## Finding the share of Te replaced by Se that gives ZnBeTe2 (R3m) a wanted mean nearest-neighbour distance

At which share of Te replaced by Se does the mean nearest-neighbour distance of ZnBeTe2 (R3m) reach 2.495 Å, within 0.010 Å? This is answered with r2SCAN calculations in the unnamed code. The calculations are limited to 0, 33.3, 50, 83.3 and 100 %, and no other settings are possible.

At 100 % the result is 2.290 Å. Next run: 83.3 %, which gives 2.319 Å. It was chosen because the first run used a setting at one end of the range and gave too low a value, so all remaining candidates lie on one side. That moved toward the target without reaching it. Going further, to 50 %, gives 2.372 Å. The direction was right but the step too small. A run at 0 % gives 2.501 Å. This is within the tolerance, so the search stops here.